### ZnSiO3 (C2/m): the biaxial strain in the (010) plane required for a given band gap

What biaxial strain in the (010) plane brings the band gap of ZnSiO3 (C2/m) to 2.81 eV, within 0.02 eV? This was settled by calculations with vdW-DF2, using SIESTA. Only -2.4, -1.6, -0.8 and 0 % are available as settings for these runs.

At −0.8 %, the first run gave 2.63 eV.

Too low a value was obtained, and one run does not show which way to go. A second run at −1.6 % gave 2.74 eV.

By a linear estimate through the last two runs, about −2.11 % would be needed. At −2.4 %, the nearest setting available, 2.85 eV was obtained.

The search ended without a suitable setting. The results for −2.4 % and −1.6 %, which are neighbours among the available settings, enclose the target of 2.81 eV, yet both lie outside the tolerance. −2.4 % comes closest, at 2.85 eV, and linear interpolation between the two gives about −2.11 % for the target.